Volume per atom of Pt (fcc) as a function of pressure

The question addressed here is at which pressure the volume per atom of Pt (fcc) comes to 15.77 Å³ within 0.02 Å³. Calculations with PBE in the unnamed plane-wave code provide the answer. Calculations are available only at the settings -2, -1, 0, 3, 7, 15, 50 and 75 GPa.

The first run, at 0 GPa, gives 15.64 Å³. Physical reasoning fixes the next step. The present value is too low, and pressure lowers the volume per atom, so the search continues with −1 GPa, giving 15.71 Å³. A straight line through the last two runs reaches the target at about −1.9 GPa. The nearest available setting is −2 GPa, which gives 15.77 Å³. This value lies within the tolerance of the target, so the search stops here.